**Mg2InTlH6 (P4/mmm): finding the biaxial strain in the (100) plane that gives the wanted volume per atom**

At which biaxial strain in the (100) plane does the volume per atom of Mg2InTlH6 (P4/mmm) come to 13.388 Å³, within 0.030 Å³? We run PBE calculations in VASP 6.6.1 to find out. At present the workflow accepts just the settings 0, +1.2, +2.4 and +3.6 %.

We start at 0 % and get 12.977 Å³. The last run leaves the value too low. It is known that stretching a crystal usually gives it more volume. Accordingly, the next run takes +2.4 %, giving 13.370 Å³. This falls within the tolerance, which completes the search in two runs.